Among 13 crystals that contain aluminium, we are looking for one with a minimum direct gap of 4.14 eV, within 0.10 eV. We compute the minimum direct gap for one crystal after another, using PBE in ABINIT. The crystal structures were relaxed beforehand with PBEsol, and these calculations start from those structures. We don't have to calculate the mean atomic mass. It is already known for all candidates:

```
candidate  structure  mean atomic mass (u)
AlGaInP3        P3m1                    51
Al2SbP           R3m                    52
GaAlP2           R3m                    40
AlGaIn2S6      P-6m2                    52
NbAlO4       P-42_1m                    31
AlGa2InO6      P-3m1                    38
Sr3NbAlO7       I4mm                    41
Ca2TaAlO6     P4/mmm                    38
AlGa2Sb3        P3m1                    89
AlGaO3           R3c                    29
AlGaCu2O4      P-3m1                    36
ScAlIn2O6         R3                    40
AlGa2N3       Cmc2_1                    35
```

For crystals that contain aluminium, earlier results suggest that a higher mean atomic mass mostly goes with a smaller minimum direct gap. That tells us which candidate to try. We start with AlGa2Sb3, and its minimum direct gap comes out as 0.28 eV. With the value below the target, GaAlP2 is tried next for its lower mean atomic mass of 40 u. The result is 1.06 eV. As the result falls short of the target, AlGaO3, with a lower mean atomic mass of 29 u, is calculated next and gives 4.07 eV. That matches the target of 4.14 eV, and we can stop after three runs.